**Selecting one of the crystals of space group R-3m by its mean nearest-neighbour distance**

One at a time, candidates from 12 crystals of space group R-3m are calculated with r2SCAN in VASP 6.6.1, until one shows a mean nearest-neighbour distance of 2.11 Å within 0.03 Å.

Below, each candidate is listed with its mean atomic mass, which is known beforehand.

```
candidate,mean atomic mass (u)
NaCrS2,34.78
Ti7CN6,30.79
HfVN2,64.36
TiTaAl3Co3,60.82
LiAlO2,16.48
K2PbP3,63.05
Al4NiRhMo2,57.68
Zr2Mo2C3N,53.05
Rb2LiInCl6,50.54
Hg6Sb3As,164.37
RbICl2,70.82
ZrTiO4,33.85
```

The choice is guided by a trend seen in earlier results for crystals of space group R-3m: those with a higher mean atomic mass mostly show a larger mean nearest-neighbour distance.

1. For the first candidate, TiTaAl3Co3, the result is 2.63 Å.
2. The result is above the target. The next candidate, LiAlO2, has a lower mean atomic mass of 16.48 u and gives 1.96 Å.
3. Joining the last two results with a straight line points to a mean atomic mass of roughly 26.41 u. Of those left, Ti7CN6, at 30.79 u, is nearest. It gives 2.12 Å.

That matches the target of 2.11 Å, and the search stops with this crystal.